Effect of pressure on the lattice parameter a of AlGaSbAs (R3m)

The pressure at which AlGaSbAs (R3m) attains a lattice parameter a of 4.1053 Å, within 0.0030 Å, is sought through calculations with PET-MAD-S 1.6 in UPET 0.3.1. The runs are restricted to 0, 1, 2 and 3 GPa.

Run one, at 0 GPa, gives 4.1716 Å. The value so far is too high. Since pressure usually shortens the lattice parameters, the next run uses 1 GPa, which gives 4.1483 Å.

By a straight line through the two latest runs, the target lies at about 2.8 GPa, so 3 GPa is next, giving 4.1062 Å. The target of 4.1053 Å is thus met within the tolerance.